Among 12 crystals that contain barium, which one has a Debye temperature of 321.10 K to within 10.00 K? We calculate the Debye temperature with PET-MAD-S 1.6+D3(BJ) in UPET, taking one candidate at a time.

For every candidate we already know the mean atomic mass, as given in the following table.

```
candidate,mean atomic mass (u)
BaScGeH (P-6m2),64.0
BaCd2SeC (P3m1),90.6
Ba7SrZn4S12 (Pm),70.6
BaSr7Zn4S12 (Pm),58.2
Ba3CaH8 (Pm-3m),38.3
BaZnAsF (P4/nmm),74.2
Ba3CaCl8 (Pm-3m),61.3
Ba2TiSnO6 (P4/mmm),53.7
Ba2TiPbO6 (Fm-3m),62.6
BaZnPF (P4/nmm),63.2
Ba5Sr3Zn4S12 (Pm),66.5
BaSrBi (Imm2),144.6
```

We know from earlier results that, within crystals that contain barium, a higher mean atomic mass usually comes with a lower Debye temperature, and we let this guide the choice. Starting with Ba3CaH8, we obtain a Debye temperature of 345.87 K. We are above the target, so a crystal with a higher mean atomic mass comes next. For Ba2TiSnO6, with 53.7 u, the value is 567.52 K. Contrary to the rule of thumb, Ba2TiSnO6 takes us further from the target. The mean atomic mass evidently does not decide the matter alone, and we continue. To bring the value down, the next candidate is BaCd2SeC, with a higher mean atomic mass, namely 90.6 u. Its result is 261.24 K. A linear estimate based on the last two points places the target at a mean atomic mass of roughly 83.4 u. We therefore calculate BaZnAsF, whose mean atomic mass of 74.2 u is closest, and obtain 277.03 K. To raise the value, the next candidate is BaScGeH, with a lower mean atomic mass, namely 64.0 u. Its result is 306.11 K. Drawing a straight line through the last two results, we expect the target near a mean atomic mass of 58.7 u. The closest remaining candidate is BaSr7Zn4S12 (58.2 u), which yields 321.52 K. Since the result falls within the tolerance, the search ends with this crystal.